## Screening of crystals of space group R3m that contain arsenic for a target band gap

Calculations with PBE in PySCF are performed on one candidate at a time to find which of 9 crystals of space group R3m that contain arsenic has a band gap of 0.463 eV, within 0.030 eV. The calculations were carried out on structures that had already been relaxed with PBEsol.

Each candidate's mean atomic mass, already known, is given in the table below.

```
candidate	mean atomic mass (u)
GaAlAs2	61.6
Al2SbAs	62.7
AlInAs2	72.9
SiPbAs2	96.3
CdSnAsP	84.3
B2SbAs	54.6
In5As4P	90.5
AlIn4AsP4	68.5
CdGeAsP	72.7
```

The choice of candidates was guided by earlier results for crystals of space group R3m that contain arsenic, according to which those with a higher mean atomic mass mostly show a smaller band gap.

1. The first crystal examined is B2SbAs, and its band gap is 0.714 eV.
2. The result lies above the target. Accordingly, Al2SbAs, whose mean atomic mass of 62.7 u is higher, is calculated next and gives 0.458 eV.

This crystal is therefore the one that was sought, and the search was concluded after two runs.